**Tuning the strain normal to the plane of ZnS (P6_3mc) by biaxial strain in the (0001) plane**

The study seeks the biaxial strain in the (0001) plane at which ZnS (P6_3mc) has a strain normal to the plane of -1.0 %, within 0.1 %. We run PBEsol in VASP 6.6.1 to find it. Runs are available at -1.6, -0.8, +0.8 and +1.6 % and at no other setting.

We start at +0.8 % and obtain -0.5 %.

With the value too high, the study turns to the side that the physics favours, because a crystal that is stretched in a plane usually gets thinner across it. It runs +1.6 % and obtains -1.0 %.

That meets the target of -1.0 % within the tolerance, and the search stops after two runs.